**Finding the right share of Zn replaced by Hg for a chosen volume per atom in MgZnO2 (P-4m2)**

At which share of Zn replaced by Hg does the volume per atom of MgZnO2 (P-4m2) reach 11.8 Å³, within 0.1 Å³? Calculations with PBEsol in Quantum ESPRESSO can answer this. Runs were possible at a fixed set of settings only. These were 0, 33.3, 66.7 and 100 %.

The first run is at 100 %. It gives 14.5 Å³. The first run sat at one end of the range of settings, and its value was too high. That leaves only settings on one side. The next run uses 33.3 %. It gives 12.6 Å³.

Fitting a straight line to the last two runs gives about 5 %. So the next run is at 0 %. It gives 11.8 Å³. The target is reached, and the search ends after three runs.

Below is a list of every run, from first to last.

```
share replaced (%)	volume per atom (Å³)
100	14.5
33.3	12.6
0	11.8
```